### Selecting a crystal by Grüneisen parameter among crystals of space group Cmmm that contain silicon

PET-OMAD-S calculations in UPET 0.3.1 are run one candidate at a time to find which of 15 crystals of space group Cmmm that contain silicon has a Grüneisen parameter of 1.69, within 0.03.

For the candidates, earlier calculations provide the shear modulus listed here.

```
candidate   shear modulus (GPa)
ScZrNi4Si4                   64
ZrHfCo4Si4                  105
HfSi2SnO8                   131
LaYRu4Si4                    70
TiSi3O8                     173
SrLaCu4Si4                   63
ScZrCo4Si4                  100
ZrHfNi4Si4                   65
Si3SnO8                     160
ScHfCo4Si4                   99
SrCaCu4Si4                   60
ScHfNi4Si4                   64
Si2SnPbO8                   105
Si2GeSnO8                   143
Si3GeO8                     186
```

In earlier results for crystals of space group Cmmm that contain silicon, crystals with a higher shear modulus mostly show a smaller Grüneisen parameter, and the candidates are chosen accordingly. For the first candidate, TiSi3O8, the result is 1.25. ZrHfCo4Si4 follows, as its shear modulus of 105 GPa is lower and the last result was too low. The result is 1.68. This matches the target of 1.69 within the tolerance, and after two runs the crystal sought has been found.